Which pressure gives MgCdNF (P3m1) a volume per atom of 15.058 Å³, within 0.050 Å³? We find out by calculation with PBE+D3(BJ) in GPAW 26.7.0. Only the settings 0, 1.5, 3 and 6 GPa are open to us.

We begin at 0 GPa. The result is 15.306 Å³.

At this point the value is too high. A known fact helps here: pressure lowers the volume per atom. It points the search toward 1.5 GPa. The value for 1.5 GPa is 15.025 Å³.

That result is close enough to the target of 15.058 Å³. The search stops here.